Adjusting pressure to reach a set lattice parameter b for TaNbS5 (Amm2)

PBE calculations in GPAW are used to find at which pressure the lattice parameter b of TaNbS5 (Amm2) equals 4.82 Å, within 0.01 Å. Calculations can be carried out only at the following settings: 0, 1.5, 3 and 6 GPa.

At 0 GPa, the first run gives 4.91 Å. So far the result is too high, and pressure usually shortens the lattice parameters. This points to 1.5 GPa as the next setting, which yields 4.89 Å. The last two runs, joined by a straight line, put the target near 6.7 GPa. 6 GPa is the closest available setting and gives 4.82 Å. This meets the target of 4.82 Å within the tolerance, and no further runs are needed after three runs.

The table below gives every run from this study in the order it was carried out.

\begin{tabular}{lr}
\hline
pressure (GPa) & b (Å) \\
\hline
0 & 4.91 \\
1.5 & 4.89 \\
6 & 4.82 \\
\hline
\end{tabular}